It is to be determined at which pressure the lattice parameter a of Co3NiSi8 (Cmmm) is 7.418 Å, with a tolerance of 0.010 Å. PBE calculations in VASP are used for this. Runs are possible at 0, 4, 8 and 16 GPa and at no other settings.

A first run was made at 4 GPa, giving 7.550 Å.

The value obtained so far is too high. Since pressure usually shortens the lattice parameters, the next run is made with 16 GPa, which gives 7.412 Å.

The tolerance is met, so the search is ended here.